**Selecting from crystals that contain indium by target minimum direct gap**

Calculations with rev-vdW-DF2 in CP2K are run on one candidate at a time to find which of 14 crystals that contain indium has a minimum direct gap of 1.87 eV, within 0.10 eV. The geometries used were relaxed with r2SCAN in advance.

Known values of mean atomic mass for all candidates are as follows.

| candidate | structure | mean atomic mass (u) |
|---|---|---|
| Cs3RbLi2In2Cl12 | R3m | 57.66 |
| Sc3In2N5 | Immm | 43.45 |
| LiInSe2 | Pna2_1 | 69.93 |
| Ga5InN6 | Cm | 45.62 |
| Al2InSb3 | P3m1 | 89.01 |
| Ga2In2AsP3 | Pmm2 | 67.12 |
| Sc5InN6 | Cm | 35.30 |
| In2Ge2O7 | Fd-3m | 44.26 |
| YScIn4N6 | Cm | 56.43 |
| ScInN2 | Pmmn | 46.95 |
| InI | Cmcm | 120.86 |
| AlInO3 | P6_3/mmc | 37.96 |
| In2SiF6 | Fm-3m | 41.30 |
| Al5InN6 | Cm | 27.81 |

The choice is guided by earlier results for crystals that contain indium: where the mean atomic mass is higher, the minimum direct gap is mostly smaller.

Starting with Al5InN6, the calculated minimum direct gap is 2.68 eV.

As the value is above the target, ScInN2 is chosen next for its higher mean atomic mass of 46.95 u. It yields 1.93 eV.

The result is close enough to the target, and the search among crystals stops here.